At which biaxial strain in the (001) plane does the mean nearest-neighbour distance of PdPt (P4/mmm) come to 2.763 Å, to within 0.002 Å? Calculations with MACE-MPA-0 in MACE are used to find out. Only the settings -1.5, -1, -0.5 and 0 % can be run.

At 0 %, the calculated value is 2.777 Å.

Given that the present value is too high and that stretching a crystal usually moves its atoms apart, the appropriate next setting is −1 %. It gives 2.750 Å.

A straight line through the last two points meets the target at about −0.52 %, so the next run is at −0.5 %, the nearest available setting. It gives 2.764 Å.

The deviation from the target is within the tolerance, which ends the search.